Let me now determine at which shear strain between [0001] and [1-100] the mean nearest-neighbour distance of TaW2Mo2C5 (P3m1) equals 2.1476 Å to within 0.0020 Å. I calculate it with PBEsol, running the unnamed code. The runs I have available cover 0, +1.5, +3 and +4.5 % and nothing in between.

My first calculation is at 0 %. It gives 2.1841 Å. My first run used a setting at one end of the range, and the value came out too high. That leaves settings on one side only, so I try +3 % next, which gives 2.1602 Å.

If the value changed linearly, the target would be reached at about +4.6 %. The closest available setting is +4.5 %. It gives 2.1479 Å. That meets the target 2.1476 Å within the tolerance, and I stop.